A longitudinal speed of sound of 2.80 km/s is wanted, within 0.09 km/s. The candidates are 9 crystals that contain platinum. Each is calculated in turn, with PET-OMat-S in UPET. For each candidate, the mean atomic mass is known in advance. The values are as follows.

```
candidate	structure	mean atomic mass (u)
CoCu5AgPt	Pmm2	85
MnFeNi9Pt	P3m1	70
NaInPtPb	F-43m	135
PtGeTeS	R3m	107
Fe2Ni4PdPt	Amm2	81
SrAlPt	P-6m2	103
Ni7PtSi3Ge	Pm	64
Co2Ni4PtIrSi8	Pm	60
Co4Ni2Cu5Pt	Pmm2	72
```

The choice is guided by earlier results for crystals that contain platinum. In these, a higher mean atomic mass mostly went with a lower longitudinal speed of sound.

For MnFeNi9Pt, taken first, a longitudinal speed of sound of 5.54 km/s is found.

This is too high. So a crystal with a higher mean atomic mass is taken next: PtGeTeS, with 107 u. It gives 3.47 km/s.

The result is too high. A higher mean atomic mass is therefore sought. NaInPtPb is chosen (135 u), and it gives 2.76 km/s.

With this crystal, the search is complete after three runs.